This section finds the share of Ni replaced by Co that gives VNi4Mo (C2/m) a formation energy of −0.106 eV/atom. The tolerance is 0.009 eV/atom. revPBE calculations in SIESTA 5.4.2 are used. Only the settings 0, 25, 50 and 100 % can be used.

At 0 %, the first run gives −0.161 eV/atom. The search started at an end of the range. That result is too low. The remaining settings all lie on one side. We run 50 % next and obtain −0.059 eV/atom. From a straight line through the last two points, the target lies at about 27 %. The run at 25 % gives −0.108 eV/atom. The target is met within the tolerance, and the search is complete.